**Determination of the biaxial strain in the (001) plane required for a target band gap in CuAg2C3S3N3 (Cm)**

For CuAg2C3S3N3 (Cm), the biaxial strain in the (001) plane required to bring the band gap to 1.96 eV, within 0.01 eV, was established by a series of PBEsol calculations with the unnamed plane-wave code. The search is limited to the values 0, +1.2, +2.4 and +3.6 %, at which calculations can be performed.

A value of 1.87 eV resulted from the initial run at +3.6 %. The first run was performed at an end of the range of settings and fell short of the target. The remaining candidates therefore lay on one side only, and the calculation was repeated with +2.4 %, giving 1.92 eV. A straight line through the last two runs reaches the target at about +1.4 %. The nearest available setting, +1.2 %, gave 1.96 eV. This is within the tolerance, and the search was therefore ended.

A complete list of the runs, given in the order of execution, is provided in the table below.

| strain (%) | band gap (eV) |
|---|---|
| 3.6 | 1.87 |
| 2.4 | 1.92 |
| 1.2 | 1.96 |